## Which strain along [100] under uniaxial stress puts the volume per atom of Mo4Te7Se (Pm) where I want it

Target for Mo4Te7Se (Pm): a volume per atom of 23.637 Å³, within 0.007 Å³. I change the strain along [100] under uniaxial stress and calculate each setting with PBE+D3(BJ) in GPAW. Runs are possible at -0.5, 0, +0.5 and +1 % and at no other setting.

Starting at +0.5 %, I get 23.620 Å³.

The current value is too low, and stretching a crystal usually gives it more volume. That points me to +1 %, which came out at 23.657 Å³.

The search ends here. 23.637 Å³ lies between what +0.5 % and +1 % give, and there is nothing available between them. Both results are outside tolerance. Closest: +0.5 %, 23.620 Å³. Linear estimate for the target: about +0.73 %.